**A search over the biaxial strain in the (0001) plane for a chosen band gap of GaAlN2 (P3m1)**

The question here is which biaxial strain in the (0001) plane brings the band gap of GaAlN2 (P3m1) to 3.72 eV within 0.02 eV, and we address it with HSE06@PBE in GPAW. The crystal structures used here had been relaxed beforehand with a different method, PBE. Runs were possible at -3, -1.5, 0, +1.5 and +3 % and at no other settings, which limits the question to these points.

Starting at -1.5 %, the calculation returns 3.78 eV. This is too high, and a single run does not show which way to go, so a second run is made at -3 %. It gives 3.80 eV. Drawing a straight line through the last two results places the target near +3.0 %. The run at +3 %, the nearest possible setting, gives 3.41 eV. The target lies between the results at -1.5 % and +3 %, so the next run is at +1.5 %, between the two. It gives 3.61 eV. Following a linear estimate of about +0.7 % from the last two runs, we take the closest available setting, 0 %, which gives 3.71 eV. The value is therefore acceptable, and the search concludes after five runs in total.